Target elastic constant C12 within a group of crystals with the zinc-blende structure

Search over 9 crystals with the zinc-blende structure for an elastic constant C12 of 41.84 GPa, within 2.00 GPa. Method: RPBE. Program: VASP. One candidate per run. The volume per atom of each candidate is known from earlier calculations. The table lists them.

| candidate | volume per atom (Å³) |
|---|---|
| AlP | 21.2 |
| SiC | 10.6 |
| InSb | 37.9 |
| GaAs | 24.5 |
| SnC | 16.8 |
| GaP | 21.4 |
| TaGe | 25.7 |
| InP | 27.2 |
| SiGe | 22.6 |

For crystals with the zinc-blende structure, earlier results indicate that the elastic constant C12 is mostly lower where the volume per atom is larger. The search uses this to decide which candidate to try. The first candidate is SiC. Its elastic constant C12 is 120.89 GPa. Too high. Next is a crystal with a larger volume per atom, TaGe at 25.7 Å³. Result: 79.26 GPa. That is too high. So the next candidate has a larger volume per atom: InSb, with 37.9 Å³. It gives 24.11 GPa. That is too low. So the next candidate has a smaller volume per atom: InP, with 27.2 Å³. It gives 40.60 GPa. That matches 41.84 GPa. Search done after four runs.